### Screening films with (11-20) faces for a target net spin moment per atom

r2SCAN calculations in the unnamed plane-wave code, one candidate at a time, are used to find which of 12 films with (11-20) faces reaches a net spin moment per atom of 0.434 μB within 0.060 μB. Structures were relaxed beforehand with PBEsol. Earlier calculations give the density of states near the Fermi level of each candidate:

```
candidate,crystal structure,film,DOS within 0.2 eV of the Fermi level (states/eV per atom)
HfVN2(11-20),P-6m2,3.6 Å,0.45
CoCu2Ag(11-20),P-6m2,6.5 Å,0.44
FeCo3(11-20),P-6m2,7.4 Å,0.71
FeNiCu(11-20),P3m1,6.2 Å,0.69
FeCo3Ni3Pd2(11-20),–,"8 Å, Fe at the surface",0.88
MgMnMo2N4(11-20),P-3m1,7.1 Å,0.39
MnFeSeS(11-20),R3m,7.0 Å,0.50
MnNiSb2(11-20),–,"8 Å, Ni at the surface",0.64
Ta2Nb3VC3(11-20),–,"9 Å, V at the surface",0.43
CoPd(11-20),WC type,8.0 Å,0.85
Na2MnN2(11-20),P-3m1,8.9 Å,0.28
FeCoNi(11-20),P3m1,6.2 Å,0.85
```

Earlier results show that films with (11-20) faces with a higher density of states near the Fermi level mostly have a larger net spin moment per atom. The selection follows this trend. The first candidate, Ta2Nb3VC3(11-20), gives 0.194 μB. To raise the result, the next candidate has a higher density of states near the Fermi level: MnFeSeS(11-20) at 0.50 states/eV per atom, yielding 1.705 μB. Linear estimation suggests a density of states near the Fermi level of about 0.44 states/eV per atom. Among those left, CoCu2Ag(11-20) (0.44 states/eV per atom) is closest, with a result of 0.473 μB. This crystal meets the target of 0.434 μB, ending the search after three runs.